**Crystals of space group P-43m: looking for a given Debye temperature**

Our goal is a Debye temperature of 566.6 K, within 20.0 K, among 10 crystals of space group P-43m. We run PET-OMat-S in UPET on one candidate at a time. For every candidate, the mean atomic mass is known beforehand and listed here.

| candidate | mean atomic mass (u) |
|---|---|
| MgBe3Te4 | 70.2 |
| Li4Zn4AsP3 | 38.1 |
| Sc3AlN4 | 27.2 |
| Mo3SiC4 | 45.5 |
| Y3GaN4 | 49.1 |
| B4P3N | 18.8 |
| Cd4SeS3 | 78.1 |
| Al4P3N | 26.9 |
| Li3VS4 | 25.0 |
| LiAg3Cl4 | 59.0 |

Within crystals of space group P-43m, earlier results link the two properties. Crystals with a higher mean atomic mass mostly have a lower Debye temperature, and we pick the next candidate with this in mind.

Our first candidate, Mo3SiC4, gives a Debye temperature of 392.1 K. Too low. We pick Li4Zn4AsP3, whose mean atomic mass is lower at 38.1 u, and obtain 482.1 K. A straight line through the last two results puts the target at a mean atomic mass of about 31.2 u. Among the remaining candidates, Sc3AlN4 comes nearest (27.2 u), and it gives 564.6 K. This crystal meets the target of 566.6 K within the tolerance, so we stop after three runs.